# Finding the pressure that gives RbLiTa2O6 (Fm-3m) a chosen band gap

For RbLiTa2O6 (Fm-3m), the pressure is varied until the band gap reaches 4.01 eV within 0.01 eV, with each run calculated by HSE06@PBE in GPAW 26.7.0. All structures used here had first been relaxed with PBEsol. At settings other than 0, 2.5, 5, 7.5 and 10 GPa, no runs could be done.

A first run at 0 GPa results in 3.99 eV.

With the first run at the limit of the range and its value too low, only the settings on the far side were left to try. 2.5 GPa came next and gave 4.02 eV.

This is within the tolerance, so the search ended after two runs.

By interpolation between the runs, exactly 4.01 eV corresponds to about 1.67 GPa.